### Finding the strain along [001] under uniaxial stress at which ZnSnAsP (I2_12_12_1) reaches a target uniaxial stress

At which strain along [001] under uniaxial stress does the uniaxial stress of ZnSnAsP (I2_12_12_1) reach 1.083 GPa, within 0.100 GPa? We answer this with PBEsol calculations in VASP. Only a fixed set of settings can be used. These are -1.5, -0.75, +0.75 and +1.5 %.

At -0.75 %, the first run gives -0.498 GPa. So far the result is too low. Because more stretching needs more tensile stress, the next setting is +0.75 %. It gives 0.508 GPa. By a straight line through the last two runs, the target lies near +1.61 %. The nearest setting is +1.5 %. It yields 1.029 GPa. This is close enough to 1.083 GPa. The search ends after three runs.